The task is to find, among 9 crystals that contain sulfur, a crystal with a longitudinal speed of sound of 6.652 km/s, within 0.100 km/s. Candidates are calculated one after another with MACE-MPA-0 in MACE 0.3.16.

Values of the volume per atom from earlier calculations are available for all candidates and are listed below.

| candidate | structure | volume per atom (Å³) |
|---|---|---|
| CaTiSO2 | P3m1 | 14.2 |
| MgZn3Se2S2 | Cmm2 | 22.7 |
| KLiTa2S6 | Cmmm | 21.8 |
| Li2S | antifluorite | 15.7 |
| Pb3SeS2 | P-3m1 | 28.3 |
| VCuS2 | P-3m1 | 14.5 |
| Sn2SeS | R-3m | 26.4 |
| Cd2SeS | R-3m | 22.3 |
| V2HgS4 | spinel | 20.2 |

Among crystals that contain sulfur, a larger volume per atom has mostly been found together with a lower longitudinal speed of sound in earlier results. The search makes use of this.

The calculation for VCuS2, the first candidate, yields 4.655 km/s. The value is below the target, which points to a smaller volume per atom. Accordingly, CaTiSO2 (volume per atom 14.2 Å³) is calculated and gives 6.707 km/s. The result falls within the tolerance, and the search among the crystals stops here after two runs.